Which of 9 crystals that contain copper has a minimum direct gap of 1.62 eV, within 0.07 eV? We calculate the minimum direct gap for one candidate at a time, with HSE06 in VASP 6.6.1. We did not relax the structures again. They had been relaxed with r2SCAN before. Each candidate's mean atomic mass is known in advance. It is listed below.

| candidate | structure | mean atomic mass (u) |
|---|---|---|
| CuSbS2 | Pnma | 62 |
| VCu3O4 | I-42m | 38 |
| Sr2Cu2SeSF2 | P4mm | 56 |
| YCu3Au2O6 | C2/m | 64 |
| Zn2GaCuS4 | I-42m | 49 |
| TiCu2HgS4 | I-42m | 63 |
| MgCu2GeTe4 | I-4 | 92 |
| CuBiSeO | P4/nmm | 92 |
| GaTlCu2S4 | I-42m | 66 |

For crystals that contain copper, earlier results link mean atomic mass and minimum direct gap. Where the mean atomic mass is higher, the minimum direct gap is mostly smaller. This helps us pick candidates. The search begins with VCu3O4, which gives 1.99 eV. This is too high. So we pick a crystal with a higher mean atomic mass: Zn2GaCuS4, with 49 u. It gives 2.65 eV. The result for Zn2GaCuS4 moved away from the target, against the rule of thumb. So the mean atomic mass is not all that counts. We continue the search. Since the value lies above the target, the search picks YCu3Au2O6, whose mean atomic mass of 64 u is higher. It gives 1.55 eV. With this crystal the search is complete.